Biaxial strain in the (0001) plane as a control on the maximum zone-centre phonon frequency without LO shift of In2AsP (R3m)

For In2AsP (R3m), the question is which biaxial strain in the (0001) plane yields a maximum zone-centre phonon frequency without LO shift of 298.4 cm⁻¹ within 0.7 cm⁻¹. Calculations with PBEsol, carried out in VASP 6.6.1, provide the answer. No settings other than -2, -1, 0, +1 and +2 % were considered in the runs.

We begin at 0 %, where the calculation yields 300.5 cm⁻¹.

This is too high, and a single run does not show which way to go, so a second run is made at −2 %. It gives 307.5 cm⁻¹.

From a linear estimate based on the last two runs, the target should lie near +0.6 %. A run at the nearest available setting, +1 %, gives 296.9 cm⁻¹.

It is not possible to reach 298.4 cm⁻¹ within the tolerance with the available settings. The two neighbouring settings 0 % and +1 % give results on either side of it, the closer being +1 % at 296.9 cm⁻¹. Taking a straight line between them, the target would correspond to about +0.6 %.